The effective hole mass across crystals that contain aluminium and how to locate a target value

Using GPAW 26.7.0 with PBE+D3(BJ), we calculate the effective hole mass of one candidate at a time until one of the 12 crystals that contain aluminium comes within 0.010 mₑ of 0.179 mₑ. The structures used here had already been relaxed with another method, PBEsol.

Earlier calculations provide the band gap for all candidates, listed here.

```
candidate           band gap (eV)
Al2SbAs (Pmn2_1)             0.87
Al2Ga2SbAsP2 (Pm)            0.36
AlSb (zinc blende)           1.27
Al3GaBiSb3 (Pmm2)            0.49
Al6SbAs2P3 (C2)              0.97
AlGaInP3 (P3m1)              1.18
InAlN2 (P3m1)                1.00
Al7Te10 (R32)                1.46
AlGa2In2As5 (P1)             0.46
Al4BiSb3 (Pmm2)              0.97
Al5As2P3 (Cm)                1.43
Al4AsP3 (Cm)                 1.46
```

Earlier results for crystals that contain aluminium suggest a trend: a larger band gap usually comes with a larger effective hole mass. The choice of candidates follows this trend.

The first candidate is Al4AsP3, and its effective hole mass comes out as 0.323 mₑ.

The result is above the target, so the next candidate should have a smaller band gap. We take Al5As2P3, whose band gap is 1.43 eV, and get 0.311 mₑ.

Since we are above the target, we move to a smaller band gap. The candidate is AlSb (1.27 eV), and it gives 0.179 mₑ.

This result agrees with 0.179 mₑ within the tolerance, and the search ends with this crystal after three runs.